The aim was a mean nearest-neighbour distance of 1.7434 Å for Al2O3 (R-3c), within 0.0030 Å, by varying the thickness of a film with (0001) faces. Calculations used PBEsol in Quantum ESPRESSO. Only 4.3, 6.5, 8.7 and 10.8 Å are available as settings for the runs.

A first calculation at 10.8 Å yields 1.8099 Å. Since the first run used an extreme setting and came out too high, the search could only continue in one direction. 8.7 Å was next and gave 1.7982 Å. We went further in the same direction, to 6.5 Å. This gives 1.7844 Å. The target was not yet reached, so we went on to 4.3 Å. It gives 1.7440 Å. The result is close enough to 1.7434 Å, so no further runs were needed.